Calculations with PBE in VASP 6.6.1 were used to find the pressure that brings the static permittivity of KI (NiAs type) to 5.04 within 0.07. Within this data set, the setting takes the values 0, 1, 2 and 3 GPa only.

At 3 GPa, the first calculation yields 4.62. An end setting was used first and its value is too low. Only one side is left to search, and 1 GPa comes next, with 5.17.

The runs at 1 GPa and 3 GPa lie on either side of the target. The intermediate setting 2 GPa gives 4.81. The search ends without a setting within the tolerance. The target of 5.04 falls between the results at 1 GPa and 2 GPa, which are neighbours. Of these, 1 GPa comes closest with 5.17. A linear estimate puts the target at about 1.4 GPa.